Target: a minimum direct gap of 2.935 eV for PbTiO3 (P4mm), within 0.006 eV. Setting: strain along [110] under uniaxial stress. Method: PBE in ABINIT. Runs can be done only at -0.75, 0, +0.75 and +1.5 %, and at no other settings.

We start at 0 %, which gives 2.893 eV. The result falls short of the target. To see which way to go, a second run at +1.5 % follows, giving 2.950 eV. Since the target falls between the results at 0 % and +1.5 %, we try +0.75 %, which lies in between. The result is 2.922 eV. Between +0.75 % and +1.5 %, two adjacent settings, the result passes 2.935 eV, yet neither one lands within tolerance. The nearest is +0.75 %, giving 2.922 eV. A linear estimate places the crossing near +1.10 %.